Worked exercise: from a list of 12 crystals that contain iron, identify one with a transverse speed of sound of 3.401 km/s, give or take 0.070 km/s. The calculations use PET-OMat-S in UPET and are done one by one.

The table below gives the volume per atom of each candidate, taken from earlier calculations.

```
candidate	structure	volume per atom (Å³)
AlFe	CsCl type	11.88
TaFe3	Fm-3m	12.91
Al2FeBiO6	R3	10.56
FeAuSi2	Pmn2_1	14.26
Al4FeOs	Pmc2_1	13.66
CrFeC2	P-6m2	9.47
ZrFe2Sn	Heusler	15.18
ZnFeTe2	P-3m1	20.20
GaFe2N3	Imm2	10.36
Fe2TeSe	P-6m2	18.06
Al8FeRuOs2	Pm	13.94
Sr2FeOsO6	Fm-3m	12.53
```

For crystals that contain iron, earlier results indicate that the transverse speed of sound is mostly lower where the volume per atom is larger. We let this steer the search.

For the first candidate, TaFe3, we obtain a transverse speed of sound of 2.494 km/s.

Too low, so a smaller volume per atom is wanted. We take CrFeC2 (9.47 Å³), which yields 3.914 km/s.

From a linear estimate, a volume per atom of about 10.71 Å³ should hit the target. Of the remaining crystals, Al2FeBiO6 is closest at 10.56 Å³, and its result is 3.647 km/s.

Drawing a straight line through the two most recent results, we expect the target near a volume per atom of 11.56 Å³. The closest remaining candidate is AlFe, at 11.88 Å³, which yields 3.672 km/s.

The value for AlFe lies further from the target than before. The volume per atom is evidently not all that counts, and we proceed. To bring the value down, we move to Sr2FeOsO6, whose volume per atom of 12.53 Å³ is larger. Its result is 3.368 km/s.

That matches the target of 3.401 km/s, so this crystal is the one sought.